The biaxial strain in the (001) plane is sought at which the strain normal to the plane of AuPdSn8 (C222) reaches 1.6 %, within 0.2 %. This is answered by calculations with PBE in GPAW 26.7.0. Only the settings -2, -1, +1 and +2 % are available for runs.

First, +2 % is tried. It gives -1.8 %. -1 % is chosen next. The reason is that the current value is too low and a crystal that is stretched in a plane usually gets thinner across it. The run at -1 % gives 0.8 %. A straight line through the last two results points to about -1.9 %. The closest available setting, -2 %, gives 1.6 %. The tolerance is met, so no further runs are needed.

For reference, the runs are tabulated below in the sequence in which they were performed.

```
strain (%)	normal strain (%)
2	-1.8
-1	0.8
-2	1.6
```